# Locating a crystal of a given transverse speed of sound among crystals of space group I4/mmm

The study searches 10 crystals of space group I4/mmm for one with a transverse speed of sound of 2.368 km/s, within 0.090 km/s. We compute the transverse speed of sound for one candidate after another, using PBEsol in the unnamed plane-wave code. The following table collects the mean nearest-neighbour distance of the candidates, taken from earlier calculations.

\begin{tabular}{lr}
\hline
candidate & mean nearest-neighbour distance (Å) \\
\hline
Ca4P2O & 2.5038 \\
CrSi2 & 2.4502 \\
Co2Ni5Pt & 2.5035 \\
Ti3Pd2 & 2.6425 \\
V3Cu2 & 2.5017 \\
Ba2Ti2S5O & 2.4257 \\
TaPd8 & 2.7090 \\
TiNb2CN2 & 2.1209 \\
Pd3Mo & 2.7058 \\
K4I2BrCl & 3.5173 \\
\hline
\end{tabular}

Earlier work on crystals of space group I4/mmm shows the transverse speed of sound mostly falling as the mean nearest-neighbour distance rises, so candidates with a larger mean nearest-neighbour distance are expected to have a lower transverse speed of sound. We begin with CrSi2, which gives 5.935 km/s. Too high. The next candidate, K4I2BrCl, has a larger mean nearest-neighbour distance (3.5173 Å) and yields 1.611 km/s. The result falls short of the target. We therefore pick TaPd8, whose mean nearest-neighbour distance is smaller at 2.7090 Å, and obtain 2.427 km/s. The search therefore ends with this crystal after three runs.